# Finding the pressure that gives Si (Pm-3m) a chosen lattice parameter a

Target: a lattice parameter a of 2.493 Å for Si (Pm-3m), within 0.003 Å, reached by adjusting the pressure. Method: PBEsol, in Quantum ESPRESSO 7.5. Within this protocol, a run can be made at each of 0, 2.5, 5 and 10 GPa, and at no setting outside this list.

We begin at 0 GPa, which yields 2.511 Å. The value so far is too high. Since pressure usually shortens the lattice parameters, the next run moves to 5 GPa, which gives 2.476 Å. The last two runs, joined by a straight line, point to roughly 2.6 GPa. The closest setting that can be used is 2.5 GPa, and it yields 2.493 Å. With this the target of 2.493 Å is met within the tolerance, and the search is complete.

All runs of this procedure are summarised in the following table, in chronological order.

```
pressure (GPa)	a (Å)
0	2.511
5	2.476
2.5	2.493
```